The question here is which biaxial strain in the (010) plane gives BaCaTi2O6 (Amm2) a density of 5.01 g/cm³, within 0.02 g/cm³. I calculated it with MACE-MPA-0 in MACE. I have -3, -1.5, 0, +1.5 and +3 % to choose from when setting up runs, and nothing in between.

I started at 0 %, which gives 4.84 g/cm³. The result so far is too low. Since stretching a crystal usually lowers its density, I moved to -3 %, which gives 5.05 g/cm³. The results at -3 % and 0 % fall on either side of the target. A run at -1.5 % gives 4.94 g/cm³. No available setting hits the target. The results for -3 % and -1.5 % bracket 5.01 g/cm³, yet both miss the tolerance. I note -3 % as the closest, at 5.05 g/cm³, and a linear interpolation puts the target at roughly -2.5 %.